We sought, among 12 crystals of four elements, a crystal with an effective hole mass of 0.767 mₑ, within 0.080 mₑ. The effective hole mass was calculated for one candidate at a time with r2SCAN+rVV10 in VASP 6.6.1. Prior to these calculations, the geometries were optimised with PBEsol.

The following table lists, for each candidate, the minimum direct gap established in earlier calculations.

\begin{tabular}{lrr}
\hline
candidate & structure & minimum direct gap (eV) \\
\hline
Sc2ZnGeO6 & I4/m & 2.15 \\
AuAsP2S7 & C2 & 1.39 \\
Mg2SiGeN4 & P2\_1 & 4.17 \\
Ti2GaTlS6 & Pmm2 & 0.70 \\
LaLuMgS4 & I4mm & 2.47 \\
CsCSN & Pnma & 4.61 \\
AlGaBi2O6 & R3 & 3.57 \\
LaLuMgO4 & I4mm & 3.46 \\
Y2ScAlN4 & R3m & 1.54 \\
ScInSi2O7 & C2 & 4.24 \\
Na3As2PI2 & Fmm2 & 1.32 \\
Sc2AlIn2N5 & R3m & 2.03 \\
\hline
\end{tabular}

Previous results for crystals of four elements show a general tendency for the effective hole mass to be larger when the minimum direct gap is larger, and candidates were chosen with this in mind.

1. We began with Mg2SiGeN4, obtaining an effective hole mass of 1.601 mₑ.
2. The value lies above the target. The next candidate, AlGaBi2O6, has a smaller minimum direct gap of 3.57 eV and yields 1.628 mₑ.
3. The calculation for AlGaBi2O6 runs counter to the rule of thumb, indicating that factors other than the minimum direct gap also play a role. As the result exceeds the target, we turned to LaLuMgS4, whose minimum direct gap is smaller (2.47 eV). The calculated value is 0.763 mₑ.

This crystal is therefore the one sought, and the search ends here.